The question here was which of the 13 crystals of space group R-3m that contain platinum reaches a mean nearest-neighbour distance of 2.84 Å to within 0.03 Å. I used PBE in GPAW and calculated the candidates one after the other. For every candidate the mean atomic mass was known beforehand, as shown in the table.

<table>
<tr><th>candidate</th><th>mean atomic mass (u)</th></tr>
<tr><td>Fe5Pd3Pt2</td><td>98.9</td></tr>
<tr><td>HgPtO2</td><td>106.9</td></tr>
<tr><td>AuPt</td><td>196.0</td></tr>
<tr><td>Al2Cu5Pt</td><td>70.8</td></tr>
<tr><td>PdPt</td><td>150.8</td></tr>
<tr><td>Mn3Fe5Pt2</td><td>83.4</td></tr>
<tr><td>PtTe</td><td>161.3</td></tr>
<tr><td>MgPtO2</td><td>62.8</td></tr>
<tr><td>AlCu2Pt</td><td>87.3</td></tr>
<tr><td>Rb4PdPtF12</td><td>48.4</td></tr>
<tr><td>CoPtO2</td><td>71.5</td></tr>
<tr><td>Cu5Pt</td><td>85.5</td></tr>
<tr><td>PdPtSi4</td><td>69.0</td></tr>
</table>

Earlier results for crystals of space group R-3m that contain platinum show that those with a higher mean atomic mass mostly have a larger mean nearest-neighbour distance. I used this to guide my choice.

I began the search with PdPtSi4 and obtained 2.52 Å. To bring the result up, I went to HgPtO2, which has a higher mean atomic mass (106.9 u). Its result was 2.02 Å. The result for HgPtO2 moved away from the target, against the rule of thumb, so the mean atomic mass is clearly not all that matters. I continued the search anyway. Because the result was too low, I looked for a higher mean atomic mass and chose AuPt at 196.0 u. I got 2.86 Å. I took this crystal as the answer, having made three runs.